For Al4Co2RhRu (Pmm2), we look for the strain along [001] under uniaxial stress that brings the mean nearest-neighbour distance to 2.5074 Å, within 0.0005 Å. Each run uses MACE-MPA-0 in MACE 0.3.16. The runs are limited to 0, +0.5, +1 and +1.5 %, and nothing in between.

We start at 0 % and get 2.5028 Å.

Right now we are too low. Here the physics helps: stretching a crystal usually moves its atoms apart. That points us to +1 %, which gives 2.5088 Å.

With the target trapped between 0 % and +1 %, we run +0.5 % next, which gives 2.5063 Å.

The target of 2.5074 Å falls between the results for +0.5 % and +1 %, two neighbouring settings, but neither result lands within the tolerance. The closer one is +0.5 %, at 2.5063 Å. If we draw a straight line between the two results, it reaches 2.5074 Å at about +0.72 %.